For TaP (I4_1md), the question is which biaxial strain in the (100) plane gives an in-plane stress of −11.155 GPa within 1.000 GPa. Each run is an SCAN calculation in VASP 6.6.1. The entries for this crystal cover -3, -1.5, +1.5 and +3 % and no other settings.

A first calculation at +3 % yields 10.080 GPa.

The value so far is too high. Since more stretching needs more tensile stress, the next run uses +1.5 %, which gives 5.097 GPa.

By linear estimate from the last two runs, the target lies near −3.4 %. The run at −3 %, the closest setting available, gives −11.184 GPa.

The result lies within the tolerance, and the search stops here.